### Finding a crystal with a set mean nearest-neighbour distance among crystals of space group C2/m that contain germanium

Target: a mean nearest-neighbour distance of 2.54 Å, within 0.03 Å. Candidates: 12 crystals of space group C2/m that contain germanium. Each is calculated in turn with PBE in CP2K. The following table gives each candidate with its mean atomic mass, known beforehand.

```
candidate  mean atomic mass (u)
SiGeSn2                   84.53
SiGeSn2O8                 38.84
Pt3Ge                    164.47
Mg4ZrGeO8                 27.79
Pt4SiGe                  146.84
Ti2SiGe                   49.11
WSiGe                     94.85
Ge4Sn3Te7                109.99
SiGe2                     57.78
In4GeO8                   50.76
SiGe7                     67.06
CoGe                      65.78
```

Earlier results cover crystals of space group C2/m that contain germanium. Within this group, the mean nearest-neighbour distance is mostly larger when the mean atomic mass is higher. This trend guides the next choice. The first candidate is SiGeSn2O8. Its mean nearest-neighbour distance comes out as 1.89 Å. Too low. The next pick is Pt4SiGe, whose mean atomic mass is higher, at 146.84 u. It gives 2.48 Å. By a straight line through the last two points, the target needs a mean atomic mass of about 157.82 u. Of the remaining crystals, Pt3Ge is closest with 164.47 u. It yields 2.53 Å. With 2.53 Å, Pt3Ge matches the target of 2.54 Å. No further candidates are calculated.